Out of 12 crystals that contain antimony, we want the one with an effective hole mass of 0.97 mₑ, within 0.07 mₑ. Calculations use PBE+D3(BJ) in GPAW 26.7.0 and treat one candidate at a time. Before starting, it helps to collect what earlier calculations tell us about the band gap of each candidate:

| candidate | structure | band gap (eV) |
|---|---|---|
| TaSbCl8 | P2 | 2.0 |
| BiSb3S4Br4 | Pm | 1.6 |
| BiSbSe2Br2 | P2_1/m | 1.2 |
| Sb4TeSe3S2 | Cm | 0.3 |
| SbAsF6 | Pm | 4.7 |
| Sb2AsPO8 | Pm | 3.0 |
| Al3SbAs2 | P3m1 | 0.8 |
| AlB2Sb2As | P3m1 | 0.6 |
| In3SbSe4S2 | Cm | 0.4 |
| Bi2Sb2Te4SeS | Cm | 0.3 |
| Sb2Br5Cl | Amm2 | 2.8 |
| GeSbSe | Pnna | 0.8 |

Among crystals that contain antimony, a larger band gap has so far mostly gone with a larger effective hole mass. This guides the choice of the next candidate.

For BiSbSe2Br2, the first crystal we calculate, the effective hole mass is 0.67 mₑ.

The result is below target, so TaSbCl8, with a larger band gap of 2.0 eV, is next. It gives 1.84 mₑ.

From the last two results, a linear estimate gives a band gap of about 1.4 eV. Among the crystals not yet calculated, BiSb3S4Br4 is closest with 1.6 eV. Its result is 0.78 mₑ.

The search ends here without a match. From the results so far and the rule we used to guide the search, the crystal we want should have a band gap between 1.6 eV and 2.0 eV, but none of the untried candidates falls in that range. The closest result was that of BiSb3S4Br4, at 0.78 mₑ.